# Locating a crystal with a specified band gap among crystals of three elements

Among 12 crystals of three elements, a crystal with a band gap of 2.969 eV, within 0.100 eV, was sought. Candidates were calculated one after another with PBE0 in VASP. The crystal structures had been relaxed with PBEsol before these calculations were made.

The mean atomic mass of each candidate was already known and is listed in the following table.

| candidate | structure | mean atomic mass (u) |
|---|---|---|
| TiNiSn | half-Heusler | 75.1 |
| Cd2As2O7 | C2/m | 44.2 |
| VInO4 | I4_1/amd | 38.3 |
| Si2PbN4 | Imma | 45.6 |
| ScGaN2 | P2/m | 35.7 |
| Na2MgSe2 | P-4m2 | 45.6 |
| ZrSiO4 | Pmmm | 30.6 |
| Ga3Sb2As | I-4m2 | 87.9 |
| SiGe3O8 | Cmmm | 31.2 |
| Ta2Te2O9 | Fdd2 | 58.5 |
| MgZn2O3 | R3 | 33.8 |
| CsCuO | Cmcm | 70.8 |

Earlier results for crystals of three elements showed that those with a higher mean atomic mass mostly had a smaller band gap, and this guided the choice of candidates.

Starting with TiNiSn, the band gap was found to be 1.398 eV. The result was too low. A candidate with a lower mean atomic mass was therefore chosen, Ta2Te2O9 at 58.5 u, and it gave 4.789 eV. A straight line through the last two results placed the target at a mean atomic mass of about 67.4 u. Of the remaining candidates, CsCuO came nearest, with 70.8 u, and gave 3.017 eV. The search therefore ended with this crystal, which came within the tolerance of the target.